This section describes how I searched 12 crystals that contain phosphorus for an estimated Vickers hardness of 27.79 GPa (within 0.30 GPa), computing the estimated Vickers hardness for each candidate in turn with PBE in the unnamed code. For reference, the candidates and their bulk modulus, known from earlier calculations, are:

| candidate | structure | bulk modulus (GPa) |
|---|---|---|
| Ga3AsP2 | P3m1 | 71.1 |
| AlGaAsP | I2_12_12_1 | 71.7 |
| Al2PN | P-4m2 | 118.2 |
| B2PN | P3m1 | 213.7 |
| AlInSbP | R3m | 52.9 |
| GaInP2 | Cm | 67.0 |
| Ga4In2As3P3 | Cm | 62.8 |
| AlGa2B3P6 | Cm | 102.7 |
| Al2In2AsP3 | Cmm2 | 67.3 |
| Al4SbAs2P | Cm | 64.5 |
| Al5InAs5P | Cm | 66.1 |
| In3BAs2P2 | R3m | 61.2 |

In earlier results for crystals that contain phosphorus, the ones whose bulk modulus is higher mostly have an estimated Vickers hardness that is higher. This trend, which I apply only within crystals that contain phosphorus, guided the choice.

The first candidate is Ga3AsP2, whose estimated Vickers hardness comes out as 7.17 GPa. Because this is too low, I picked B2PN next, with a higher bulk modulus (213.7 GPa). The calculation yields 27.80 GPa. This crystal is therefore the one I was looking for.